# Picking a candidate from crystals that contain silver with a given density

To find which of 8 crystals that contain silver has a density of 5.62 g/cm³ within 0.20 g/cm³, I calculated the density for one candidate at a time with PBEsol in VASP. The table below gives the known mean atomic mass of each candidate.

| candidate | structure | mean atomic mass (u) |
|---|---|---|
| In2CuAgAu | P3m1 | 119.6 |
| AgPd3 | I4/mmm | 106.8 |
| Tl2CuAgTe4 | I-4 | 136.3 |
| LiAgSb2O6 | R32 | 45.4 |
| AgGeBO4 | I-4 | 36.5 |
| Na3Ag3I2O2 | P-4m2 | 67.8 |
| InAg2BSe4 | I-4 | 82.2 |
| InNi3CuAg | P3m1 | 77.1 |

Among crystals that contain silver, a higher mean atomic mass has mostly gone together with a higher density in earlier results, and we can use that to pick candidates.

1. I started with InNi3CuAg, which gives 9.82 g/cm³.
2. That is too high, so the next candidate should have a lower mean atomic mass: AgGeBO4, with 36.5 u. It gives 5.12 g/cm³.
3. A straight line through the last two results puts the target at a mean atomic mass of about 40.8 u. Of the remaining candidates, LiAgSb2O6 comes nearest (45.4 u), and it gives 6.64 g/cm³.

The search stops here with nothing found. Based on the runs so far and the rule used to pick candidates, the mean atomic mass of the crystal we are looking for has to be between 36.5 u and 45.4 u. Of the candidates not yet tried, none lands inside that window. For reference, the best we saw was 5.12 g/cm³ for AgGeBO4.